For MnGa (P4/mmm), we vary the thickness of a film with (110) faces until the density of states near the Fermi level matches 0.63 states/eV per atom to within 0.02 states/eV per atom, calculated with PBE in SIESTA. Calculations are available only at 3.8, 7.7, 11.5 and 15.3 Å.

The search begins at 15.3 Å, with a result of 0.57 states/eV per atom. The opening run at the edge of the range produced a value that is too low. With one side excluded, the search continues at 7.7 Å, which yields 0.82 states/eV per atom. With the target bracketed by 7.7 Å and 15.3 Å, the next run is at 11.5 Å. It yields 0.62 states/eV per atom. This lies within the tolerance, and the search ends after three runs.

All runs described above are listed below in the order performed.

```
thickness (Å)  DOS within 0.2 eV of the Fermi level (states/eV per atom)
15.3                                                                0.57
7.7                                                                 0.82
11.5                                                                0.62
```